I searched 11 crystals that contain indium for one with a minimum direct gap of 0.945 eV, allowing 0.200 eV either way. The minimum direct gap of each candidate came from a separate GLLB-SC calculation in GPAW 26.7.0. The crystal structures themselves had been relaxed beforehand with a different method, PBE.

For each candidate, the mean atomic mass is already known, as listed below.

```
candidate,mean atomic mass (u)
YInSi2O7 (C2),33.81
InAlN2 (Pmc2_1),42.45
InF3 (R-3c),42.95
GaInO3 (R-3),46.51
ScAlIn2N4 (P2/m),44.70
YGa2InO6 (Cm),43.92
Al5InAs6 (Cm),58.27
AlGa3In4As2P6 (Pm),64.44
AlIn3As2P2 (Pmm2),72.90
YInSiGeO7 (P1),37.86
GaInO3 (C2/m),46.51
```

The choice is guided by earlier results for crystals that contain indium: in those, a higher mean atomic mass mostly came with a smaller minimum direct gap.

1. Starting with InAlN2, the calculated minimum direct gap is 2.412 eV.
2. This is more than the target, which points toward a higher mean atomic mass. GaInO3 (R-3), with 46.51 u, gives 3.478 eV.
3. This time the rule of thumb failed: GaInO3 (R-3) ended up further from the target. Clearly there is more to it than the mean atomic mass, but the search continues. Since the value exceeds the target, Al5InAs6 was taken next because of its higher mean atomic mass of 58.27 u. The result is 2.229 eV.
4. From a linear estimate based on the last two results, a mean atomic mass of about 70.36 u is needed. Among the remaining crystals AlIn3As2P2, at 72.90 u, is nearest to that. It gives 1.044 eV.

This crystal is the answer, since its result is within the tolerance of the target.